**Worked example: choosing from crystals that contain germanium by maximum zone-centre phonon frequency without LO shift**

Which of 11 crystals that contain germanium has a maximum zone-centre phonon frequency without LO shift of 126 cm⁻¹, to within 20 cm⁻¹? The maximum zone-centre phonon frequency without LO shift is calculated with PBEsol in CP2K, one candidate at a time. The table below gives the mean nearest-neighbour distance of each candidate, taken from earlier calculations.

```
candidate     structure  mean nearest-neighbour distance (Å)
GeBiSbS4          I-4m2                                2.704
SiGe               Pmma                                2.402
HfGeO4             Cmmm                                1.957
SrGaGeH            P3m1                                2.129
KLiGe2             Imm2                                2.691
Si6GeSn5           P3m1                                2.502
Ge3SnS4            Pmmm                                2.716
TiNi2Ge            Pmmn                                2.481
GePb        zinc blende                                2.773
In2Ge      antifluorite                                2.953
TaGe2            I4/mmm                                2.768
```

We are guided by earlier results for crystals that contain germanium: within this group, a larger mean nearest-neighbour distance mostly goes with a lower maximum zone-centre phonon frequency without LO shift. Starting with KLiGe2, the calculation gives 314 cm⁻¹. To bring the value down, we move to In2Ge, whose mean nearest-neighbour distance of 2.953 Å is larger. Its result is 118 cm⁻¹. So this is the crystal we were seeking, and no further candidates need be examined.